## Pressure as a means of setting the mean nearest-neighbour distance of AlBP2 (P-3m1)

Using GPAW with PBE+D3(BJ), we determine the pressure at which the mean nearest-neighbour distance of AlBP2 (P-3m1) comes to 2.1098 Å, allowing a tolerance of 0.0006 Å. Runs are limited to 0, 0.5, 1 and 1.5 GPa, and no intermediate settings are available.

A first calculation is made at 0.5 GPa and gives 2.1082 Å.

So far the value is too low. It is known that pressure usually brings the atoms closer together. The search therefore moves to 0 GPa, which gives 2.1112 Å. The settings 0 GPa and 0.5 GPa are neighbours, and their results bracket the target of 2.1098 Å. Neither result is within the tolerance, so no setting satisfies the search. The best available is 0 GPa, which gives 2.1112 Å, while a linear estimate places the target at about 0.23 GPa.